We want to find, among 10 films with (010) faces, one with a minimum direct gap of 1.546 eV give or take 0.080 eV. Each candidate is calculated in turn using VASP with PBE. For reference, the candidates and their mean nearest-neighbour distances from earlier calculations are:

| candidate | crystal structure | film | mean nearest-neighbour distance (Å) |
|---|---|---|---|
| TaPO(010) | P2_1/c | 5.7 Å | 2.03 |
| Al2GaSb3(010) | Imm2 | 19.8 Å | 2.69 |
| AlGa3AsP3(010) | Cm | 3.9 Å | 2.32 |
| Zn3HgS4(010) | Cm | 9.8 Å | 2.34 |
| MgZn2CdTe4(010) | Cm | 6.7 Å | 2.68 |
| Nb2O5(010) | Pmmn | 19.5 Å | 1.87 |
| MgBe3O4(010) | Cm | 5.7 Å | 1.62 |
| Sc3In2N5(010) | Immm | 9.2 Å | 2.24 |
| MgSiN2(010) | Pna2_1 | 6.5 Å | 1.78 |
| BiSb3Te4S2(010) | Cm | 4.2 Å | 2.66 |

Among films with (010) faces, a larger mean nearest-neighbour distance has mostly gone with a smaller minimum direct gap in earlier results, and the search uses this to choose candidates. Our first calculation is for Al2GaSb3(010), with a result of 0.901 eV. Below target. Going to a smaller mean nearest-neighbour distance, we calculate Zn3HgS4(010) (2.34 Å) and get 1.752 eV. That is too high, so we move to a crystal with a larger mean nearest-neighbour distance: BiSb3Te4S2(010), at 2.66 Å. It gives 1.566 eV. The result lies within the tolerance, which makes this crystal the answer.